Screening crystals of space group P2_1/m by band gap

Which crystal, of 9 crystals of space group P2_1/m, reaches a band gap of 5.39 eV, within 0.20 eV? Candidates are calculated singly with AM05 in SIESTA. Each candidate's mean nearest-neighbour distance is already known from earlier calculations, as listed below.

```
candidate,mean nearest-neighbour distance (Å)
CoPtSiGe,2.3450
KClO3,1.7843
GeSn2N4,1.9424
KBrO3,1.9207
NiCu2Sn,2.5473
KIO3,2.0674
Zr2TaNbN4,2.2068
PdPtSiGe,2.4580
RbPH2O4,1.4499
```

Among crystals of space group P2_1/m, a larger mean nearest-neighbour distance has mostly gone with a smaller band gap in earlier results. The choice follows this trend.

Starting with KBrO3 gives 4.02 eV.

That is too low, so the next candidate has a smaller mean nearest-neighbour distance: KClO3, at 1.7843 Å. It gives 5.18 eV.

Below the target. RbPH2O4 has a smaller mean nearest-neighbour distance, 1.4499 Å, and gives 5.31 eV.

This is the crystal that was looked for, so the search ends.